At which strain along [001] under uniaxial stress does the mean nearest-neighbour distance of Pt6WMo2 (C2/m) reach 2.7095 Å within 0.0010 Å? Determined by calculations with PBEsol in VASP. The available settings are limited to -2.4, -1.6, -0.8 and 0 %.

The first run, at 0 %, gives 2.7158 Å.

The result is too high, and stretching a crystal usually moves its atoms apart. The search therefore continues with -1.6 %, giving 2.7006 Å.

By a straight line through the last two runs, the target lies at about -0.66 %. Run at -0.8 %, the nearest available: 2.7090 Å.

The search is complete after three runs, as this result lies within tolerance.